Which of 13 crystals of space group P-6m2 has a mean nearest-neighbour distance of 2.47 Å, to within 0.03 Å? To answer this, the mean nearest-neighbour distance is calculated for one candidate at a time, with SevenNet-0 in SevenNet.

As a guide, the table below shows the mean atomic mass of each candidate, known beforehand.

```
candidate  mean atomic mass (u)
TaVPC                        69
LiNi6P4                      44
Ru4SiGe                      84
KCdGeO3F                     42
MgCuO2                       30
Si5C                         25
Mg5CdO6                      27
Cr3WN4                       49
NbIr6Mo                     168
AlNi4Si                      48
HfWC2                        97
NaLiHg                       77
Co5Cu                        60
```

Within crystals of space group P-6m2, earlier calculations suggest that a higher mean atomic mass usually comes with a larger mean nearest-neighbour distance. That tendency guides which candidate is tried next.

For the first candidate, MgCuO2, the mean nearest-neighbour distance comes out at 2.05 Å.

As the result lies below the target, the next choice is Ru4SiGe, with a higher mean atomic mass of 84 u. It gives 2.49 Å.

Since this agrees with 2.47 Å, the crystal sought has been found, after two runs.